TaAl3 (I4/mmm): setting the uniaxial stress by strain along [110] under uniaxial stress

Target: a uniaxial stress of 3.5 GPa for TaAl3 (I4/mmm), within 0.7 GPa. The setting varied is strain along [110] under uniaxial stress, and each run uses LDA in SIESTA. The choice of setting is confined to -2, -1, +1 and +2 %.

First run: -3.4 GPa at -1 %. So far the value is too low. It is known that more stretching needs more tensile stress. Accordingly, +2 % is tried next and gives 6.0 GPa. The straight line through the two most recent runs meets the target at about +1.2 %. At +1 %, the nearest setting, the result is 3.1 GPa. That is close enough to 3.5 GPa, and the search finishes here.